Find the biaxial strain in the (001) plane that brings the density of Zr2FeSe2S2 (Cm) to 5.031 g/cm³ within 0.006 g/cm³. Calculations use PBE in VASP. The available settings are -1, -0.5, 0, +0.5 and +1 %. Runs cannot be performed anywhere else.

At 0 % the result is 5.092 g/cm³.

The value so far is too high. Since stretching a crystal usually lowers its density, the next setting to try is +1 %, which gives 5.027 g/cm³.

That lies within the tolerance, and the search is complete after two runs.